**Selecting from crystals of the NiAs type by minimum optical phonon frequency**

Here the question is which of 11 crystals of the NiAs type reaches a minimum optical phonon frequency of 58.5 cm⁻¹, within 5.0 cm⁻¹. The candidates are calculated with LDA in SIESTA, one at a time. For each candidate we already know the mean atomic mass, as the following table shows.

```
candidate,mean atomic mass (u)
MgS,28.18
PtSn,156.90
SiC,20.05
NiS,45.38
TaN,97.48
TiAs,61.39
NbN,53.46
PtSb,158.42
PtGe,133.86
PdS,69.24
CuS,47.80
```

Since earlier results for crystals of the NiAs type show that a higher mean atomic mass mostly goes with a lower minimum optical phonon frequency, we can use the mean atomic mass to guide the choice.

First we calculate NiS and obtain 101.5 cm⁻¹. This is above the target. A higher mean atomic mass should help. TaN has a mean atomic mass of 97.48 u, and its result is 126.1 cm⁻¹. The rule of thumb does not hold for TaN, whose result lies further from the target. Clearly more than the mean atomic mass counts here, and we continue. With the result too high, a candidate with a higher mean atomic mass is selected, namely PtSb at 158.42 u. It yields 54.6 cm⁻¹. With this result the search ends: this crystal is the one that was looked for.